This search covers 12 crystals that contain nitrogen. The target mean nearest-neighbour distance is 2.0421 Å, with a tolerance of 0.0100 Å. One candidate at a time is calculated with r2SCAN, using VASP.

Before the search, the mean atomic mass is known for all candidates. Here are the values.

| candidate | structure | mean atomic mass (u) |
|---|---|---|
| Nb2CN | P-3m1 | 53.0 |
| Ti4TaC2N3 | R3m | 43.8 |
| Al2PN | Pmc2_1 | 24.7 |
| Zr7HfN8 | C2/m | 58.1 |
| CrMoCN | P-6m2 | 43.5 |
| AlB3As2N2 | P3m1 | 29.7 |
| GaIn4As3N8 | P3m1 | 54.1 |
| Ba2NCl | R-3m | 81.0 |
| CaTiN2 | I-42d | 29.0 |
| WMoN | P2/m | 97.9 |
| AlIn7AsN7 | Pm | 62.7 |
| Ta4CN2 | I4/mmm | 109.1 |

Earlier results for crystals that contain nitrogen show a pattern. Those with a higher mean atomic mass mostly have a larger mean nearest-neighbour distance. This guides our choice among them.

1. The first crystal tried is Zr7HfN8. The result is 2.2679 Å.
2. This is above the target. A lower mean atomic mass should help. CaTiN2 has a mean atomic mass of 29.0 u, and its result is 2.0478 Å.

The value meets the target of 2.0421 Å. The search ends with this crystal.